At which strain along [111] under uniaxial stress does the transverse strain of SiC (zinc blende) come to 0.46 %, within 0.03 %? This is answered with Tersoff in LAMMPS 22 Jul 2025. The available runs are limited to -3, -1.5, +1.5 and +3 %.

The search starts at −1.5 %. This gives 0.14 %. The next run uses −3 % and gives 0.47 %. This choice follows from the last result, which was too low, and from the fact that a crystal that is stretched in one direction usually shrinks across it. This is within the tolerance. The search ends here. Interpolation between the runs puts the exact value of 0.46 % at about −2.95 %.